At what volume per atom does the pressure of Tl (Pm-3m) come to 1.8 GPa, within 0.2 GPa? To answer this, we ran calculations with BLYP in the unnamed code at a sequence of settings. The calculations could only be carried out at 35.559, 37.105, 38.651, 40.197, 41.743 and 43.289 Å³, so the answer has to be read from these settings.

A first run at 41.743 Å³ yielded -0.9 GPa. The value obtained so far was too low, and since a smaller volume means a higher pressure, the search moved to 37.105 Å³, which gave 0.8 GPa. From a linear estimate based on the last two runs we expected the target at about 34.4 Å³, so we ran at 35.559 Å³, the closest setting available, and obtained 1.7 GPa. This lies within the tolerance, so the search ended here after three runs.